Search over share of Se replaced by Te for PtSeS (single layer): the lattice parameter a should come to 3.76 Å within 0.01 Å. Calculations: PET-OMAD-S, UPET. Only the settings 0, 33.3, 66.7 and 100 % are open for runs.

First run at 0 %: 3.61 Å. First run at an extreme setting: the value is too low. All remaining settings lie on one side of it. Next is 33.3 %, with a result of 3.66 Å.

Drawing a straight line through the last two results gives about 100 %. 100 % is the nearest setting and yields 3.76 Å. That is near enough to 3.76 Å, so the search ends after three runs.